At which biaxial strain in the (0001) plane does the mean nearest-neighbour distance of NbN (NiAs type) reach 2.234 Å, within 0.001 Å? rSCAN calculations in VASP 6.6.1 are used to find out. The accessible settings are limited to 0, +1, +2 and +3 %.

We start at 0 % and obtain 2.225 Å.

The current value is too low. It is known that stretching a crystal usually moves its atoms apart. Accordingly, +2 % comes next and yields 2.242 Å.

A straight line through the last two results puts the target near +1.1 %. We run the nearest available setting, +1 %, and get 2.233 Å.

The tolerance is met, and the search concludes.